We search for the share of In replaced by Ta that brings the mean nearest-neighbour distance of In (bcc) to 2.843 Å ± 0.004 Å. All runs use PBEsol in the unnamed code. The available settings are 0, 37.5, 50, 87.5 and 100 %. No other settings can be run.

A first calculation at 37.5 % yields 2.946 Å. The result exceeds the target. With one point the direction is unknown, so we try 0 %, which gives 3.221 Å. From a straight line through the last two points, the target lies at about 52 %. The run at 50 % gives 2.906 Å. We go further in the same direction, to 87.5 %. The result is 2.854 Å. Drawing a straight line through the last two results gives about 95 %. At 100 %, the nearest setting, the result is 2.843 Å. This is within the tolerance, so the search ends.